**HfO2 (P2_1/c): the biaxial strain in the (001) plane needed for a target density**

Calculations with PBEsol in VASP determine at which biaxial strain in the (001) plane the density of HfO2 (P2_1/c) reaches 10.24 g/cm³, to within 0.01 g/cm³. Calculations are available only at -0.75, 0, +0.75 and +1.5 %.

Starting at 0 %, the value is 10.33 g/cm³. The value so far is too high. Since stretching a crystal usually lowers its density, the next run uses +1.5 %, which gives 10.15 g/cm³. The linear estimate from the last two runs is about +0.75 %. The closest setting available is +0.75 %, which gives 10.24 g/cm³. The result lies close enough to 10.24 g/cm³, within the tolerance, and the search is complete.